**On the biaxial strain in the (001) plane required for a given strain normal to the plane of Sc6GaN7 (Immm)**

Calculations with PBEsol, performed in VASP, are used to determine the biaxial strain in the (001) plane at which Sc6GaN7 (Immm) attains a strain normal to the plane of -0.484 %, to within 0.050 %. The set of settings at which calculations were possible is limited to -1, -0.5, +0.5 and +1 %.

At +0.5 %, the initial run yields -0.237 %. Given that the present result is too high, and given that a crystal that is stretched in a plane usually gets thinner across it, the appropriate next setting is +1 %. It gives -0.464 %. This lies within the tolerance around the target of -0.484 %, and the search ends after two runs.